# Finding the thickness of a film with (110) faces that gives FeCo (CsCl type) a chosen density of states near the Fermi level

For FeCo (CsCl type), the density of states near the Fermi level should reach 0.738 states/eV per atom, within 0.008 states/eV per atom. The thickness of a film with (110) faces needed is found with PBE in SIESTA 5.4.2. The crystal structures come from an earlier relaxation with PBEsol. Calculations are available only at 4, 5.9, 7.9 and 9.9 Å.

The search starts at 7.9 Å, which gives 0.637 states/eV per atom.

The value is too low. With one run the direction is unknown, so a second is made at 5.9 Å, giving 0.696 states/eV per atom.

The step was in the right direction but too short. Going on to 4 Å gives 0.738 states/eV per atom.

This meets the target of 0.738 states/eV per atom within the tolerance after three runs.